Our question concerns Li2Sn2C3 (R3m): what pressure brings its density to 5.08 g/cm³, give or take 0.02 g/cm³? To find out, we run PBE+D3 calculations in CP2K 2026.2. Only 0, 2, 4 and 6 GPa are available as settings for the runs, and any answer must be chosen from among them.

A first run at 0 GPa gives a value of 4.77 g/cm³.

Our current result is too low, and we know that pressure raises the density. This tells us which side of the range to search, and the next run, with 2 GPa, gives 4.87 g/cm³.

Fitting a straight line through the last two runs, we expect the target at about 6.2 GPa, so the next run is at 6 GPa, the nearest possible setting. It gives 5.07 g/cm³.

Since the value now falls within the tolerance, no further runs are needed, and the search finishes after three runs.